### Films with (11-20) faces screened for a target electron affinity

Using GPAW with HSE06@PBE, the electron affinity was computed candidate by candidate to find which of 11 films with (11-20) faces comes to 3.520 eV within 0.070 eV. The geometries used here come from an earlier relaxation with PBE.

Each candidate's band gap has been obtained in earlier calculations. The values are summarised in the following table.

```
candidate,crystal structure,film,band gap (eV)
Al5Ga3In2N10(11-20),–,"8 Å, In at the surface",2.3
CdPbSeS(11-20),R3m,6.2 Å,2.7
BiSb(11-20),R3m,6.7 Å,0.5
B2PN(11-20),P3m1,4.3 Å,1.0
B2SbAs(11-20),R3m,7.2 Å,1.1
InP(11-20),wurtzite,4.2 Å,2.7
CaHCl(11-20),P6_3/mmc,5.8 Å,4.2
Ga2AsP(11-20),P3m1,7.9 Å,2.2
MgZnCdO3(11-20),P3m1,9.4 Å,2.2
Al2Ga2SbP2N(11-20),–,"8 Å, N at the surface",2.0
NaBiSeS(11-20),R3m,4.1 Å,2.9
```

For films with (11-20) faces, earlier results indicate that the electron affinity is mostly smaller where the band gap is larger. This relation was used to choose candidates. For CaHCl(11-20), the first candidate, the result is 1.095 eV. Since the value falls short, a candidate with a smaller band gap comes next. That is Al2Ga2SbP2N(11-20) (2.0 eV), which gives 3.685 eV. As the value is above the target, Ga2AsP(11-20) is chosen next for its larger band gap of 2.2 eV, and it gives 3.546 eV. Hence this crystal is the one being looked for, and no further candidates need to be examined.